## Al3GaB2N6 (P3m1): solving for the pressure at a given density

We want the pressure at which Al3GaB2N6 (P3m1) has a density of 4.04 g/cm³, to within 0.01 g/cm³. The runs use PET-MAD-S 1.6 in UPET. The available settings are 0, 4, 8 and 12 GPa. There are no runs at any other setting.

First run, at 0 GPa: 3.89 g/cm³. Current value: too low. The physics says that pressure raises the density, so the next setting is 4 GPa, and it yields 3.96 g/cm³. A linear estimate from the last two runs gives about 8.6 GPa. The closest available setting is 8 GPa, and it gives 4.02 g/cm³. The last step helped but fell short, so 12 GPa next. It gives 4.08 g/cm³. No available setting hits 4.04 g/cm³ within the tolerance. The two neighbours 8 GPa and 12 GPa bracket it, and of these 8 GPa is closer, at 4.02 g/cm³. Linear interpolation between them puts the target at about 9.3 GPa.